This entry tracks the search for the biaxial strain in the (001) plane that brings the mean nearest-neighbour distance of AlGaPN (Pmc2_1) to 2.054 Å, within 0.001 Å, using SevenNet-l3i5 calculations in SevenNet 0.13.0. Keep in mind that results exist only at -1.5, -0.75, 0, +0.75 and +1.5 %.

A first calculation at +0.75 % comes out at 2.049 Å. So far the result is too low. We know that stretching a crystal usually moves its atoms apart, so the search moves to +1.5 %. That run gives 2.054 Å. That result is within the tolerance, which ends the search.